Calculations with PBE, run in VASP, are used here to find which of 11 point defects in crystals that contain arsenic has a change in volume per atom of 4.2 %, within a tolerance of 0.2 %, testing one candidate at a time. The table below gives the distance to the site's neighbours for each candidate, taken from earlier calculations.

```
candidate   crystal structure                      defect  mean distance to neighbours (Å)
AlGaAsN                  P3m1  Ge-doped, cell of 36 atoms                           2.4175
CuAgAs2Te2             Pmn2_1   P-doped, cell of 24 atoms                           2.3927
Al3SbAs2                 P3m1                    8.33% Be                           2.3398
GaAlAs2                    Cm  Sn-doped, cell of 24 atoms                           2.6678
Mn2As                  P4/nmm  Ge-doped, cell of 24 atoms                           2.5256
Ga3SbAs2                 P3m1   S-doped, cell of 36 atoms                           2.5242
Zr2Fe2AsI                 R3m  Pb-doped, cell of 24 atoms                           2.8698
Ga5Sb2As2P               Imm2                      10% Pb                           2.8849
MgSnAs2                 I-42d  In-doped, cell of 32 atoms                           2.6663
BaTi2As2O              P4/mmm   N-doped, cell of 24 atoms                           2.0015
AlIn2As3                I-4m2  Ga-doped, cell of 30 atoms                           2.5316
```

Among point defects in crystals that contain arsenic, a larger distance to the site's neighbours has mostly gone together with a larger change in volume per atom in earlier results, and the search makes use of this.

We start with N-doped BaTi2As2O. Its change in volume per atom is -0.3 %. To bring the value up toward the target, we take Ge-doped Mn2As, with a larger distance to the site's neighbours of 2.5256 Å. Its result is 0.2 %. The last result lies below the target, which calls for a larger distance to the site's neighbours. The candidate Ga5Sb2As2P with 10% Pb, at 2.8849 Å, yields 4.3 %. This is close enough to the target of 4.2 %, so this crystal is the one the search was looking for, found after three runs.